At what biaxial strain in the (001) plane does the strain normal to the plane of Li3AsO4 (Pnma) reach −1.12 %, to within 0.10 %? This is answered with a series of PBE calculations in VASP. The permitted settings are fixed at -1.5, -0.75, +0.75 and +1.5 %, and no other values can be requested.

Starting at −1.5 % gives a value of 1.17 %. At this point the result is too high. It is known that a crystal that is stretched in a plane usually gets thinner across it, so the search moves to −0.75 %, obtaining 0.58 %. A straight line through the last two runs reaches the target at about +1.41 %. The nearest available setting is +1.5 %, which gives −1.11 %. This lies within the tolerance, so the search ends.